Calculations with SCAN in VASP are made for one candidate at a time to find which of 10 crystals that contain cadmium has a minimum direct gap of 3.98 eV to within 0.08 eV. Relaxation of the structures had been done separately with PBE.

The mean atomic mass is already known for all candidates and is listed as follows.

```
candidate            mean atomic mass (u)
ZnCdO2 (R3m)                           52
Sc2GaInCd2O8 (C2/m)                    45
AlGaCd3SnO8 (Cm)                       49
In2CdO4 (spinel)                       58
CdS (wurtzite)                         72
MgCdO2 (P4/mmm)                        42
Zn2Cd3HgTe6 (P3m1)                    120
Zn2Cd3TeSe4 (Cm)                       91
SrLi8CdB4O12 (P2/m)                    19
Mg2Zn5CdO8 (R3m)                       38
```

For crystals that contain cadmium, earlier results link a higher mean atomic mass to a mostly smaller minimum direct gap. The next candidate is chosen on that basis.

Starting with Zn2Cd3TeSe4, the calculated minimum direct gap is 0.93 eV. Since the result is below target, SrLi8CdB4O12 is chosen for its lower mean atomic mass of 19 u. It gives 4.03 eV. This crystal meets the target, and no further candidates need to be checked.